Which of 12 crystals that contain titanium reaches a transverse speed of sound of 6.5 km/s, to within 0.2 km/s? Candidates are calculated in turn with PBEsol in Quantum ESPRESSO.

Each candidate comes with a known mean atomic mass, listed here.

```
candidate  structure  mean atomic mass (u)
Ti2MoCN2      I4/mmm                  38.6
TiAl3N4        Pm-3m                  23.1
TiAlN2        P4/mmm                  25.7
ScTi7          P-6m2                  47.5
TiO2            Pnma                  26.6
MgTiIn2N4      P-6m2                  44.7
MgTi3B8       P6/mmm                  21.2
TiAl3Ru4       Im-3m                  66.6
TiAs       rock salt                  61.4
ScTi            Pmma                  46.4
TiO2          P2_1/c                  26.6
Ti2AlRu       P4/mmm                  55.9
```

Earlier results for crystals that contain titanium show that those with a higher mean atomic mass mostly have a lower transverse speed of sound, and this guides the choice of candidates.

For TiAs, the first candidate, the result is 3.4 km/s.

This is too low, so a crystal with a lower mean atomic mass is next: TiO2 (Pnma), with 26.6 u. It gives 3.0 km/s.

TiO2 (Pnma) does not follow the rule of thumb, since its result lies further from the target. Factors besides the mean atomic mass play a part, and the search continues. A value that is too low calls for a lower mean atomic mass, so MgTi3B8, whose mean atomic mass is 21.2 u, is calculated next, giving 7.6 km/s.

The last two results, taken along a straight line, suggest a mean atomic mass of roughly 22.5 u. Among the candidates left, TiAl3N4 with 23.1 u is the closest match and gives 6.8 km/s.

The value is too high, which points to a higher mean atomic mass. The next candidate, TiAlN2 at 25.7 u, gives 6.4 km/s.

This is the crystal sought, and the search ends.